Among 13 crystals that contain sulfur, the task is to identify a crystal whose minimum direct gap equals 0.797 eV within 0.080 eV. Each candidate in turn is calculated with r2SCAN in GPAW 26.7.0.

Each candidate's mean atomic mass is known from the outset and is listed below.

```
candidate	structure	mean atomic mass (u)
Cd6Te2Se3S	P3m1	99.89
Ge2Bi2Te4S	Cm	122.85
ZnHgTeS	P3m1	106.41
CaAl2S4	spinel	31.75
Pb4SeS3	Pmmm	125.49
Pb2TeS	Pmm2	143.51
Y2BeP2S	P-6m2	46.81
MgCdHgS3	P3m1	72.25
MgCd2S3	P6_3mc	57.55
Cd5Se2S3	Cm	81.62
Ta2S5	Pbam	74.60
Mg3Zn3SeS5	P3m1	42.36
Cd2SeS	Pmmn	83.96
```

Earlier results for crystals that contain sulfur indicate that a higher mean atomic mass mostly goes together with a smaller minimum direct gap. The choice of candidates was based on this.

The search begins with MgCd2S3, for which the calculation gives 2.123 eV. Since the result lies above the target, the next candidate should have a higher mean atomic mass. This is ZnHgTeS, with 106.41 u, and its calculation gives 0.181 eV. A linear estimate from the two most recent results places the target near a mean atomic mass of 90.91 u. Among the crystals left, Cd2SeS, with 83.96 u, is closest and yields 0.374 eV. Since the result lies below the target, the next candidate should have a lower mean atomic mass. This is MgCdHgS3, with 72.25 u, and its calculation gives 1.202 eV. By a linear estimate from the last two runs, the target lies at a mean atomic mass of about 77.98 u. The calculation for the nearest remaining candidate, Ta2S5 with 74.60 u, gives 0.823 eV. Since this lies within the tolerance, the crystal in question is the one sought, and the search stops after five runs.